**Finding the pressure that gives ZnCdSeS (P3m1) the wanted minimum direct gap**

The question is at which pressure the minimum direct gap of ZnCdSeS (P3m1) reaches 0.652 eV, within 0.007 eV. I answered it with PBEsol calculations in GPAW. Runs are limited to 0, 2, 4 and 6 GPa, and no other settings are available.

The first setting tried is 4 GPa, which gives 0.670 eV. The value is above the target, but a single run doesn't show the direction. A second run at 0 GPa gives 0.591 eV. The target lies between the results at 0 GPa and 4 GPa, so the next run is at 2 GPa, in between. It gives 0.633 eV. So the search ends without a match. The results for 2 GPa and 4 GPa bracket 0.652 eV, but both are outside the tolerance. The nearest is 4 GPa at 0.670 eV, and a linear interpolation suggests the target would be reached at about 3.0 GPa.

Here is the complete set of runs in the order they were made:

| pressure (GPa) | minimum direct gap (eV) |
|---|---|
| 4 | 0.670 |
| 0 | 0.591 |
| 2 | 0.633 |